In this search, the setting that changes is the biaxial strain in the (0001) plane, and the goal is a volume per atom of 13.14 Å³ for CuScO2 (R-3m), within 0.04 Å³. All runs use PBEsol in GPAW 26.7.0. Only the following settings can be computed: 0, +1.5, +3 and +4.5 %.

A first calculation at 0 % yields 12.58 Å³.

The value so far is too low. Since stretching a crystal usually gives it more volume, the next setting to try is +3 %, on the side this points to. It gives 13.13 Å³.

The target of 13.14 Å³ has now been reached closely enough, and the search finishes after two runs.